Search among crystals of space group I4/mmm that contain sulfur for a target minimum direct gap

The minimum direct gap of 9 crystals of space group I4/mmm that contain sulfur is calculated one by one with r2SCAN in VASP until one comes to 2.637 eV within 0.090 eV. For each candidate, the formation energy is known from earlier calculations:

```
candidate  formation energy (eV/atom)
SrCu2S2                       -1.0727
Na6SeS2                       -1.2786
SnPb2S3                       -0.5782
MgCu2S2                       -0.4890
Li6SeS2                       -1.5090
Ba3Zr2S7                      -2.1964
CaCu2S2                       -1.0029
CaS2                          -1.4440
Pb3Te2S                       -0.5152
```

The candidates are crystals of space group I4/mmm that contain sulfur. Earlier results for crystals of space group I4/mmm that contain sulfur indicate that a higher formation energy mostly comes with a smaller minimum direct gap, and this guides which candidate is tried. The first candidate is CaCu2S2, with a minimum direct gap of 1.414 eV. The result falls short of the target. Next is Li6SeS2, whose formation energy is lower at -1.5090 eV/atom, and it gives 3.912 eV. Drawing a straight line through the last two results gives a formation energy near -1.2507 eV/atom. Na6SeS2, with -1.2786 eV/atom, is the closest left and gives 2.914 eV. The last two results, joined by a straight line, point to a formation energy of about -1.2147 eV/atom. Of the remaining crystals, SrCu2S2 (-1.0727 eV/atom) is nearest, with 1.434 eV. The search did not find the wanted crystal. Its formation energy should fall between -1.2786 eV/atom and -1.0727 eV/atom, going by the rule followed and the results from four runs. No candidate left untried lies in that interval. The closest result was for Na6SeS2, with 2.914 eV.